# Strain along [001] under uniaxial stress needed to reach a target uniaxial stress in MnNi2Pt (Pmmm)

For MnNi2Pt (Pmmm), the question is which strain along [001] under uniaxial stress gives a uniaxial stress of −1.12 GPa, within 0.20 GPa. Calculations with PET-OMat-S, run in UPET 0.3.1, are used to answer it. Keep in mind that runs exist only for -1, -0.5, +0.5 and +1 %, so the answer must be one of these settings.

A first calculation at −1 % yields −2.11 GPa.

Because more stretching needs more tensile stress, a result that is too low tells us which side to search on. The next run uses −0.5 % and gives −1.03 GPa.

Since this lies within the tolerance, the search is finished.

If one interpolates between the calculated points, −1.12 GPa itself would be reached near −0.542 %.